# K2SeBr3Cl3 (R-3m): setting the formation energy by share of K replaced by Rb

The question is which share of K replaced by Rb brings the formation energy of K2SeBr3Cl3 (R-3m) to -1.235 eV/atom, within 0.002 eV/atom. Calculations with PBE+D3(BJ) in VASP answer it. Runs are possible only at 0, 25, 50, 75 and 100 %.

First setting: 75 %. Result: -1.224 eV/atom. That is too high. The direction is not yet clear, so a second run follows at 25 %. It gives -1.207 eV/atom. The step increased the distance to the target. The search reverses to 100 %, which gives -1.234 eV/atom. This meets the target of -1.235 eV/atom within the tolerance. The search stops after three runs.